The question here is which of 12 crystals of space group R3m that contain selenium has a volume per atom of 26.79 Å³, within 0.30 Å³. I calculated the volume per atom for one candidate at a time with PET-MAD-S 1.6 in UPET. The candidates and their known mean atomic masses are as follows.

| candidate | mean atomic mass (u) |
|---|---|
| GeSb2Te2Se2 | 104.18 |
| ZnHg3Te3Se | 141.12 |
| Hg5Se4S | 135.09 |
| Zn6CdTe4Se3 | 89.43 |
| Zn4CdSeS4 | 58.11 |
| ZnAlAsSe | 61.56 |
| ZnCdSeS | 72.21 |
| Zn3Be2Te3Se2 | 75.49 |
| CsKPt4Se6 | 118.85 |
| Ge4SeS7 | 49.49 |
| Na2Li2TeSe | 44.41 |
| ZnHgSeS | 94.25 |

Earlier results show a tendency among crystals of space group R3m that contain selenium: a higher mean atomic mass mostly goes with a larger volume per atom. This served as a guide for the choice. I began with ZnHg3Te3Se, which gave 32.21 Å³. To bring the value down, I chose Zn6CdTe4Se3, whose mean atomic mass is lower at 89.43 u. Its result was 26.82 Å³. With this result inside the tolerance, this crystal is the one sought, found after two runs.